Using rev-vdW-DF2 in CP2K, we calculate the mean nearest-neighbour distance of Hf2TeSe2S (P3m1) at several values of the pressure until it reaches 2.655 Å, within 0.001 Å. Here the available settings are 0, 0.5, 1, 1.5 and 2 GPa, and results exist for no others.

Starting at 0.5 GPa, the result is 2.662 Å. We know that pressure usually brings the atoms closer together. With the value so far too high, this tells us to continue with 1.5 GPa, and that run yields 2.655 Å. This is within the tolerance, so the search ends here after two runs.